## Matching a wanted maximum zone-centre phonon frequency without LO shift with one of the crystals of space group P-6m2

Here the search runs over crystals, not settings: 13 crystals of space group P-6m2, each calculated in turn with LDA in SIESTA 5.4.2, until one has a maximum zone-centre phonon frequency without LO shift of 238.9 cm⁻¹ within 30.0 cm⁻¹.

For guidance we use the mean atomic mass, which is known for all candidates:

| candidate | mean atomic mass (u) |
|---|---|
| TaAsBr | 112 |
| Na6BiSb | 59 |
| Ga2SeS | 63 |
| BSb | 66 |
| B2PN | 17 |
| NbSnS4 | 57 |
| In2SeS | 85 |
| NbMoS4 | 53 |
| Ca2SeS | 48 |
| Al2SeS | 41 |
| SiC | 20 |
| HfMoS4 | 67 |
| ZnHgS2 | 83 |

Earlier results for crystals of space group P-6m2 show that those with a higher mean atomic mass mostly have a lower maximum zone-centre phonon frequency without LO shift. We use this to guide the choice.

First comes In2SeS: 284.8 cm⁻¹. Too high. We pick a crystal with a higher mean atomic mass, TaAsBr (112 u), and get 228.8 cm⁻¹. This is the crystal we were looking for.